Crystals of space group Cmcm: a search on mean nearest-neighbour distance

Which of 12 crystals of space group Cmcm gives a mean nearest-neighbour distance of 2.0627 Å? We accept results within 0.0500 Å. Calculations use rev-vdW-DF2 in VASP, one candidate at a time.

We list the mean atomic mass of each candidate, which is already known.

| candidate | mean atomic mass (u) |
|---|---|
| MoB | 53.38 |
| NaCl | 29.22 |
| YGaBN3 | 35.24 |
| InB2N3 | 29.74 |
| CaCdTeO | 74.02 |
| GaB2N3 | 22.23 |
| HgS | 116.33 |
| CoSnH3 | 36.13 |
| KI | 83.00 |
| AlB2N3 | 15.10 |
| Ti2TeSeC | 62.86 |
| Sb2O3 | 58.30 |

For crystals of space group Cmcm, earlier results link mean atomic mass and mean nearest-neighbour distance. A higher mean atomic mass usually means a larger mean nearest-neighbour distance. The choice follows that link. Candidate 1 is HgS. It gives 2.6776 Å. Since the value is too high, we look for a lower mean atomic mass. KI has 83.00 u. It gives 3.4851 Å. KI went the wrong way. The mean atomic mass alone does not decide the outcome. Since the value is too high, we look for a lower mean atomic mass. AlB2N3 has 15.10 u. It gives 1.4917 Å. A straight line through the last two results puts the target at a mean atomic mass of about 34.55 u. Of the remaining candidates, YGaBN3 comes nearest (35.24 u). It gives 1.7462 Å. A straight line through the last two points hits the target near a mean atomic mass of 60.29 u. The best remaining match is Sb2O3, at 58.30 u. Its result is 2.0788 Å. We have our crystal. Sb2O3 yields 2.0788 Å, within range of 2.0627 Å, after five runs.